## Finding the biaxial strain in the (10-10) plane that gives Nb2AlC (P6_3/mmc) a target volume per atom

Which biaxial strain in the (10-10) plane brings the volume per atom of Nb2AlC (P6_3/mmc) to 14.12 Å³, give or take 0.06 Å³? The answer comes from PBEsol calculations in VASP. No values are stored for settings other than -4.5, -3, -1.5 and 0 %.

The first run, at −3 %, gives 13.76 Å³. It is known that stretching a crystal usually gives it more volume. With the current value too low, the next setting is −1.5 %, and it gives 14.02 Å³. Still short of the target, though in the right direction. Going on to 0 % gives 14.30 Å³. The search ends without a match. Results for the neighbouring settings −1.5 % and 0 % enclose the target of 14.12 Å³, yet both fall outside the tolerance. Of the two, −1.5 % comes closest, at 14.02 Å³. Linear interpolation places the target at about −1.0 %.